The question is which of 11 crystals that contain lead has a band gap of 0.42 eV, within 0.10 eV. We calculate the band gap one candidate at a time with HSEsol in VASP 6.6.1. The geometries were taken as relaxed with r2SCAN, a different method from the one used for these results. For reference, the known values of mean atomic mass are:

```
candidate           structure  mean atomic mass (u)
ZrTiPb2O6               Fm-3m                  64.9
Ti4Pb2Cl2O9              C2/m                  48.3
Pb3BiN                  Pm-3m                 168.9
SiGe2Pb                 P-4m2                  95.1
NaPbI3       cubic perovskite                 122.2
HfPbO3       cubic perovskite                  86.7
Cd3Pb3Se4S2              P4mm                 111.6
RbPb2AsBr2              P-6m2                 122.4
Sn2Pb3S5                 C2/m                 101.9
PbTiO3                   I4/m                  60.6
NbPb2O4                I4/mmm                  81.6
```

Earlier results for crystals that contain lead show that a higher mean atomic mass mostly goes with a smaller band gap. We use that to guide the choice.

1. Starting with PbTiO3, we get a band gap of 3.45 eV.
2. Above target, so on to NaPbI3, where the mean atomic mass is higher (122.2 u). It gives 1.88 eV.
3. The result is above target, so a higher mean atomic mass is called for. Pb3BiN has 168.9 u and comes out at 0.00 eV.
4. We fell short, so the next pick has a lower mean atomic mass. That is RbPb2AsBr2, with 122.4 u, giving 0.44 eV.

This is the crystal we were looking for, so the search stops after four runs.